**Screening crystals that contain tin for a wanted formation energy**

Among 10 crystals that contain tin, which one has a formation energy of -0.4133 eV/atom, within 0.1000 eV/atom? We calculate the formation energy one candidate at a time with PBEsol in VASP.

Earlier calculations provide the volume per atom for all of the candidates, collected in this table:

| candidate | volume per atom (Å³) |
|---|---|
| CuSnO2 (P2_1/m) | 12.971 |
| SnPb2TeS2 (Imm2) | 27.658 |
| Hg2GeSnBi3P (P1) | 31.422 |
| ZrHf2SnO8 (Pm) | 11.521 |
| Si5Sn3C6 (R3m) | 14.501 |
| MoSn3S8 (R-3m) | 22.658 |
| HfSnO4 (I4_1/amd) | 12.840 |
| Si5Sn7 (P3m1) | 27.942 |
| Ge3SnTe4 (R3m) | 27.677 |
| V2SnPbH2 (Pmm2) | 12.916 |

We lean on earlier results for crystals that contain tin here, which show that those with a larger volume per atom mostly also have a higher formation energy.

First up is Si5Sn7, which gives 0.1950 eV/atom.

The result is too high, so a crystal with a smaller volume per atom comes next: MoSn3S8, with a volume per atom of 22.658 Å³. It gives -0.4091 eV/atom.

This is the one we wanted, and the search ends after two runs.